Finding a target formation energy among crystals of space group P2/m

Which of 11 crystals of space group P2/m has a formation energy of −1.06 eV/atom, within 0.07 eV/atom? This is answered by calculating the formation energy of one candidate at a time, with PBE in SIESTA. Listed below is the mean nearest-neighbour distance for each candidate, known from calculations carried out earlier.

| candidate | mean nearest-neighbour distance (Å) |
|---|---|
| Au3PdSn4 | 2.834 |
| CaLuAl4Ge4 | 2.639 |
| TaW3O8 | 1.997 |
| CuAu3Sn4 | 2.786 |
| NaNbCrS4 | 2.487 |
| PtIr3 | 2.674 |
| MgZn4CdO6 | 2.163 |
| FeNiPtIr | 2.639 |
| Nb12AlAgPt2 | 2.664 |
| Ru3WO8 | 1.952 |
| Cu2AgIr | 2.672 |

The choice of candidates is guided by earlier results for crystals of space group P2/m. In these, a larger mean nearest-neighbour distance has mostly come with a higher formation energy. First, Cu2AgIr is calculated. Its formation energy is 0.26 eV/atom. The last result is too high, so a crystal with a smaller mean nearest-neighbour distance is next: TaW3O8, whose mean nearest-neighbour distance is 1.997 Å. It gives −2.06 eV/atom. To bring the result up, the search picks a crystal with a larger mean nearest-neighbour distance: MgZn4CdO6 (2.163 Å). It gives −1.57 eV/atom. The last result is too low, so a crystal with a larger mean nearest-neighbour distance is next: NaNbCrS4, whose mean nearest-neighbour distance is 2.487 Å. It gives −1.07 eV/atom. It matches the target of −1.06 eV/atom, so the search ends here.